A search was made for the biaxial strain in the (010) plane that brought the volume per atom of Ti3WO8 (C222) to 11.72 Å³, within 0.01 Å³, using calculations with PBEsol in VASP 6.6.1. Only the settings -3, -1.5, 0, +1.5 and +3 % were accessible to the calculations.

The initial setting was 0 %, for which 11.68 Å³ was obtained.

The current value was too low, and because stretching a crystal usually gives it more volume, the search turned to the side this implied. At +3 % the result was 11.83 Å³.

A linear estimate from the last two runs placed the target near +0.8 %. The run was made at the closest available setting, +1.5 %, and gave 11.72 Å³.

The value was within the tolerance, so the search concluded after three runs.

The runs described above are listed below in the order in which they were made.

| strain (%) | volume per atom (Å³) |
|---|---|
| 0 | 11.68 |
| 3 | 11.83 |
| 1.5 | 11.72 |